### Identifying which of the crystals of three elements meets a set net spin moment per atom

Among 12 crystals of three elements, a crystal with a net spin moment per atom of 1.019 μB, within 0.050 μB, was sought. Candidates were calculated one after another using PBE+U in GPAW 26.7.0. The geometries had been relaxed with a different method, PBEsol, prior to these calculations.

For each candidate, density of states near the Fermi level was available from earlier calculations and is shown here.

| candidate | structure | DOS within 0.2 eV of the Fermi level (states/eV per atom) |
|---|---|---|
| CdCoO3 | P4/mmm | 0.429 |
| BeCu3O4 | P3m1 | 0.712 |
| FeNi2O3 | P-3m1 | 0.196 |
| MnZnO2 | P3m1 | 0.044 |
| VGaSe4 | Cmmm | 0.529 |
| TiNbO4 | I-4m2 | 0.573 |
| TlCuF4 | R-3m | 0.556 |
| SrFeO3 | cubic perovskite | 0.140 |
| Ni2NF | R3m | 0.424 |
| SrCoO3 | cubic perovskite | 0.501 |
| BaCoO3 | P6_3/mmc | 0.315 |
| BaFeO3 | P6_3/mmc | 0.752 |

For crystals of three elements, earlier results indicated that net spin moment per atom mostly fell as density of states near the Fermi level rose, with a higher density of states near the Fermi level giving a smaller net spin moment per atom. Candidates were chosen accordingly.

1. The first calculation, for TiNbO4, gave 0.088 μB.
2. Being too low, the value called for a crystal with a lower density of states near the Fermi level. MnZnO2, at 0.044 states/eV per atom, was chosen and gave 1.249 μB.
3. A straight line through the last two results put the target at a density of states near the Fermi level of about 0.149 states/eV per atom. Of the remaining candidates, SrFeO3 came nearest, with 0.140 states/eV per atom, and it gave 0.802 μB.

Outcome of the search: no match. Following the results and the rule used to choose candidates, the density of states near the Fermi level of the wanted crystal was expected to lie between 0.044 states/eV per atom and 0.140 states/eV per atom. No untried candidate was in that window. The closest value, 0.802 μB, came from SrFeO3.